Sifting through crystals that contain aluminium in pursuit of a given formation energy

The task is to find, among 8 crystals that contain aluminium, one with a formation energy of -3.4308 eV/atom, give or take 0.1000 eV/atom. Candidates are calculated one by one with MACE-MPA-0+D3(BJ) in MACE.

The table that follows sets out the mean nearest-neighbour distance for each candidate, taken from earlier calculations.

\begin{tabular}{lrr}
\hline
candidate & structure & mean nearest-neighbour distance (Å) \\
\hline
Sc2Al2InN5 & R3m & 2.155 \\
TaAlO4 & Cmmm & 1.941 \\
AlIn5P2N4 & Cm & 2.147 \\
LaAlO3 & I4/mcm & 2.032 \\
Lu2ScAlO6 & P-6m2 & 1.997 \\
GaAlAs2 & Cm & 2.456 \\
LaYAl2O6 & R32 & 1.992 \\
ScAlO3 & Cm & 1.882 \\
\hline
\end{tabular}

Earlier results for crystals that contain aluminium show that those with a larger mean nearest-neighbour distance mostly have a higher formation energy as well, which helps to guide the choice. The first candidate is TaAlO4, with a formation energy of -3.1032 eV/atom. That is too high, so the next candidate should have a smaller mean nearest-neighbour distance: ScAlO3, with 1.882 Å. It gives -3.3818 eV/atom. With that result, the search has found its crystal, after two runs.